Among 10 crystals of two elements, which has a band gap of 1.821 eV, within 0.100 eV? To find out, we calculated the band gap of one candidate at a time with PBEsol+D3(BJ) in GPAW. The geometries entering these calculations come from a prior relaxation with PBEsol.

We list below the mean atomic mass of all candidates, which is known beforehand.

```json
[
  {"candidate": "CdS", "structure": "NiAs type", "mean atomic mass (u)": 72.23},
  {"candidate": "Ge3Sn", "structure": "P3m1", "mean atomic mass (u)": 84.15},
  {"candidate": "Ag3Sb", "structure": "Pmm2", "mean atomic mass (u)": 111.34},
  {"candidate": "CdSe", "structure": "zinc blende", "mean atomic mass (u)": 95.69},
  {"candidate": "BiAs7", "structure": "R3m", "mean atomic mass (u)": 91.68},
  {"candidate": "AlN", "structure": "zinc blende", "mean atomic mass (u)": 20.49},
  {"candidate": "Si3N4", "structure": "Fd-3m", "mean atomic mass (u)": 20.04},
  {"candidate": "MgSe", "structure": "rock salt", "mean atomic mass (u)": 51.64},
  {"candidate": "In2O3", "structure": "R-3c", "mean atomic mass (u)": 55.53},
  {"candidate": "ZnTe", "structure": "rock salt", "mean atomic mass (u)": 96.49}
]
```

Earlier results for crystals of two elements show that those with a higher mean atomic mass mostly have a smaller band gap. We use this to guide the choice of candidates.

Starting with CdSe, we obtain a band gap of 0.501 eV. The result falls short of the target, which points to a crystal with a lower mean atomic mass. For In2O3, with 55.53 u, the value is 1.109 eV. Too low a value calls for a lower mean atomic mass. The next candidate is MgSe, at 51.64 u, and it gives 1.779 eV. The calculation for MgSe gives 1.779 eV, which is close enough to 1.821 eV. This took three runs in all.